## Formation energy across crystals that contain silicon: search for a target value

Goal: among 12 crystals that contain silicon, find one with a formation energy of -1.169 eV/atom within 0.090 eV/atom. Each candidate is calculated in turn with MACE-MPA-0 using MACE. Each candidate's mean nearest-neighbour distance, known from earlier calculations, is shown in the table.

```json
[
  {"candidate": "Y2Si2O7", "structure": "C2/m", "mean nearest-neighbour distance (Å)": 1.758},
  {"candidate": "ZrCo6Si6", "structure": "P6/mmm", "mean nearest-neighbour distance (Å)": 2.373},
  {"candidate": "Pt8Si7Ge", "structure": "Cm", "mean nearest-neighbour distance (Å)": 2.433},
  {"candidate": "YNbSiGeO8", "structure": "I-4m2", "mean nearest-neighbour distance (Å)": 1.785},
  {"candidate": "Er2ZnSi", "structure": "P4/mmm", "mean nearest-neighbour distance (Å)": 3.027},
  {"candidate": "PdPt5SiGe2", "structure": "Pm", "mean nearest-neighbour distance (Å)": 2.483},
  {"candidate": "Zr2SiN4", "structure": "spinel", "mean nearest-neighbour distance (Å)": 1.931},
  {"candidate": "Ti3PdSi4", "structure": "Pm", "mean nearest-neighbour distance (Å)": 2.470},
  {"candidate": "Co2SiGe", "structure": "C2/m", "mean nearest-neighbour distance (Å)": 2.344},
  {"candidate": "ZnSi2GeO7", "structure": "C2", "mean nearest-neighbour distance (Å)": 1.693},
  {"candidate": "LaSiGe", "structure": "I-4m2", "mean nearest-neighbour distance (Å)": 2.708},
  {"candidate": "Si4GeSnO12", "structure": "C2", "mean nearest-neighbour distance (Å)": 1.657}
]
```

Among crystals that contain silicon, earlier results show that a larger mean nearest-neighbour distance mostly goes with a higher formation energy, and the choice follows this.

The first candidate is Y2Si2O7, and its formation energy comes out as -3.395 eV/atom.

Below target, so the search moves to a larger mean nearest-neighbour distance: LaSiGe at 2.708 Å gives -0.665 eV/atom.

Linear estimate: a mean nearest-neighbour distance near 2.533 Å. The closest remaining candidate is PdPt5SiGe2 at 2.483 Å, which yields -0.463 eV/atom.

The result for PdPt5SiGe2 moved away from the target, against the rule of thumb, so mean nearest-neighbour distance is not all that counts. The search goes on. With the value too high, Co2SiGe is tried next for its smaller mean nearest-neighbour distance of 2.344 Å. Result: -0.352 eV/atom.

This time the rule fails: Co2SiGe moves away from the target, so more than mean nearest-neighbour distance is at play. The search proceeds. With the value too high, Zr2SiN4 is tried next for its smaller mean nearest-neighbour distance of 1.931 Å. Result: -1.194 eV/atom.

This crystal is the one sought, matching -1.169 eV/atom. The search ends after five runs.